### Finding the pressure at which CdTe (zinc blende) reaches a target volume per atom

The question is at which pressure the volume per atom of CdTe (zinc blende) reaches 29.12 Å³, within 0.20 Å³. This can be answered with calculations using LDA in VASP. Of all the settings one might want, only 0, 2, 4 and 8 GPa can actually be computed.

The first calculation is at 0 GPa and yields 33.12 Å³.

So far the result is too high, and because pressure lowers the volume per atom, the search moves to 2 GPa. That run gives 31.84 Å³.

Fitting a straight line to the last two runs gives roughly 6.3 GPa. Taking the nearest available setting, 8 GPa, the result is 29.16 Å³.

That falls within the tolerance around the target, which ends the search.

Here are all the runs described above, in the order they were made:

| pressure (GPa) | volume per atom (Å³) |
|---|---|
| 0 | 33.12 |
| 2 | 31.84 |
| 8 | 29.16 |